Calculations with EAM in LAMMPS 22 Jul 2025 were run to find the biaxial strain in the (0001) plane that brought the density of CoMo (R-3m) to 9.317 g/cm³ within 0.020 g/cm³. Only the settings -1.5, -0.75, 0, +0.75 and +1.5 % were available for runs.

The search started at 0 %, which gave 9.164 g/cm³.

Because stretching a crystal usually lowers its density, and because the value so far was too low, the search continued with −0.75 %. This run gave 9.261 g/cm³.

By linear estimate from the two latest runs, the target lay near −1.18 %. The next run used −1.5 % and gave 9.362 g/cm³.

Although 9.317 g/cm³ fell between the results for −1.5 % and −0.75 %, neither was within the tolerance, and these two settings were adjacent. The closest run was −1.5 %, which gave 9.362 g/cm³. By linear interpolation, the target corresponded to about −1.17 %.

All runs from the steps above were collected in the table below, earliest first.

```
strain (%)  density (g/cm³)
0                     9.164
−0.75                 9.261
−1.5                  9.362
```